Control of density in ZnS (R3m) by biaxial strain in the (0001) plane

Problem: determine the biaxial strain in the (0001) plane that gives ZnS (R3m) a density of 3.95 g/cm³ ± 0.01 g/cm³. Method: PBE, as run in VASP 6.6.1. The admissible settings are 0, +0.5, +1 and +1.5 %, and no values between them are computed.

A first calculation at 0 % gives 4.01 g/cm³. Result so far: too high. Physical basis for the next step: stretching a crystal usually lowers its density. Next setting: +0.5 %, giving 3.98 g/cm³. A straight line through the last two points puts the target near +1.00 %. We run at +1 %, the nearest available setting, and obtain 3.95 g/cm³. This meets the target of 3.95 g/cm³ within the tolerance. The search is complete.